**Finding a crystal with a given maximum atomic spin moment among crystals of three elements**

We have 13 crystals of three elements. We want one with a maximum atomic spin moment of 1.20 μB, give or take 0.05 μB. Each candidate is calculated separately with r2SCAN+rVV10 in VASP. The atoms were not relaxed in these runs. That step had been done before, with PBE+D3(BJ).

We start from what earlier calculations give us. That is the density of states near the Fermi level of every candidate, listed below.

| candidate | structure | DOS within 0.2 eV of the Fermi level (states/eV per atom) |
|---|---|---|
| VSnTe4 | P2/m | 0.62 |
| V2TeSe3 | P3m1 | 0.48 |
| VBiSe4 | P2/m | 0.58 |
| VBiTe4 | P2/m | 0.55 |
| VSnTe4 | P3m1 | 0.64 |
| Re2Te3Se | P3m1 | 0.45 |
| VSn2S6 | C2/m | 0.19 |
| LiTi3O6 | P-3m1 | 0.54 |
| Hf2MoS6 | C2/m | 0.25 |
| ReMo2S6 | P3m1 | 0.26 |
| VSnTe4 | P-3m1 | 0.59 |
| HfVSe4 | C2/m | 0.32 |
| VSbS4 | P-6m2 | 0.31 |

Earlier results for crystals of three elements show a trend. Those with a higher density of states near the Fermi level mostly have a larger maximum atomic spin moment. We use this to guide the choice. The first candidate is HfVSe4. Its maximum atomic spin moment comes out at 1.46 μB. The value is above the target. Next comes a crystal with a lower density of states near the Fermi level: Hf2MoS6, at 0.25 states/eV per atom. Its result is 1.33 μB. That is too high. So we want a crystal whose density of states near the Fermi level is lower. We take VSn2S6, with a density of states near the Fermi level of 0.19 states/eV per atom. It gives 1.16 μB. That is close enough to the target. This crystal is the one, and it took three runs to find.